To see at which biaxial strain in the (001) plane TiCrCN (Cm) attains a maximum atomic spin moment of 1.80 μB, within 0.01 μB, we run a sequence of calculations with LDA in SIESTA 5.4.2. The crystal structures were relaxed beforehand with PBEsol. The calculations are limited to a fixed set of settings, namely 0, +1.2, +2.4 and +3.6 %, and no values in between are available.

We begin at 0 % and obtain 1.57 μB.

The first run used a setting at one end of the available range, and its value came out too low. Only settings on one side remain, so the next run uses +2.4 %. It gives 1.73 μB.

A straight line through the last two runs reaches the target at about +3.5 %. The nearest available setting is +3.6 %, and it gives 1.80 μB.

That lies within the tolerance of the target, so the search ends here.